### Biaxial strain in the (0001) plane needed for the target volume per atom of Si9Sn7 (R3m)

Using SevenNet-l3i5 in SevenNet, we search for the biaxial strain in the (0001) plane at which the volume per atom of Si9Sn7 (R3m) equals 25.317 Å³ within 0.070 Å³. The available settings are limited to -4.5, -3, -1.5 and 0 %.

The first result, at -1.5 %, is 26.251 Å³. So far the result is too high, and stretching a crystal usually gives it more volume. The search therefore moves to -4.5 %, giving 25.283 Å³. That lies within tolerance of the target of 25.317 Å³. The search ends after two runs. Exactly 25.317 Å³ would follow at about -4.39 %, interpolating between the runs.